This section finds, by PBE calculations in VASP, the biaxial strain in the (10-10) plane at which the band gap of AlN (wurtzite) comes within 0.008 eV of 4.121 eV. Calculations are available only at -2.4, -1.6, -0.8 and 0 %.

At 0 %, the calculation yields 4.056 eV.

Run 1 was placed at a boundary setting and returned a value below the target. All remaining candidates lie on one side of it. The next run, at -0.8 %, returned 4.117 eV. This is within the tolerance of the target, and the search ends.